This study addressed the pressure required for a band gap of 0.62 eV in Ga3As2P (P3m1), within 0.01 eV. The band gap was calculated with PBE using Quantum ESPRESSO 7.5. Only the settings 0, 2, 4 and 6 GPa were available for the calculations.

The search began at 0 GPa, which gave 0.49 eV. Since the opening run at an outermost setting fell short of the target, the search continued on the one remaining side, with 4 GPa, which yielded 0.67 eV. A linear estimate from the last two runs placed the target near 2.9 GPa. The run at 2 GPa, the closest available setting, yielded 0.62 eV. The result was accordingly accepted as matching the target of 0.62 eV, and the search was stopped.